The aim is to find the biaxial strain in the (001) plane at which CdZnS2 (P-4m2) has a strain normal to the plane of 2.558 %, to within 0.300 %. Calculations were performed with PET-OMAD-S+D3(BJ) using UPET. Calculations are available only at the following settings: -2.4, -1.2, +1.2 and +2.4 %.

The run at -1.2 %, the first of the series, gives 1.607 %.

As a crystal that is stretched in a plane usually gets thinner across it, and the value obtained so far was too low, the search continued with -2.4 %. The result was 3.174 %.

The search ends without a match. Settings -2.4 % and -1.2 % are neighbours, and their results bracket 2.558 %, yet both fall outside the tolerance. Linear interpolation places the target at roughly -1.9 %. The nearest result is that of -2.4 %, namely 3.174 %.